The task is to find, among 12 crystals of three elements, one with a shear modulus of 55 GPa within 2 GPa. Candidates are calculated one after another using PBE in VASP 6.6.1.

From previous calculations we already know the volume per atom of each candidate. These values are collected in the following table.

```
candidate          volume per atom (Å³)
Ni2SiGe (Pmc2_1)                   13.0
SiGe2Sn (P-4m2)                    25.7
CaSnO3 (R-3)                       13.9
Si4GeSn (P3m1)                     23.3
AlRu2W (Heusler)                   14.3
Mg3Se2S (I-4m2)                    25.5
Zn3Se2S (I-4m2)                    22.4
Sc4CN3 (Pm-3m)                     11.8
Ba2SeS3 (P1)                       31.0
Li2LaSn (Heusler)                  21.7
K8Se3S (Pm-3m)                     37.8
Mg3Se2S (Imm2)                     25.5
```

To guide the choice, we rely on earlier results for crystals of three elements: where the volume per atom is larger, the shear modulus is mostly lower.

Our first candidate, Mg3Se2S (Imm2), gives 17 GPa. Too low. A smaller volume per atom should help, so AlRu2W is next, with a volume per atom of 14.3 Å³. It gives 47 GPa. The value lies below the target, and the next choice is therefore Ni2SiGe, with a smaller volume per atom of 13.0 Å³. Its result is 70 GPa. Too high. A larger volume per atom should help, so CaSnO3 is next, with a volume per atom of 13.9 Å³. It gives 55 GPa. This crystal meets the requirement, so no further candidates need to be checked.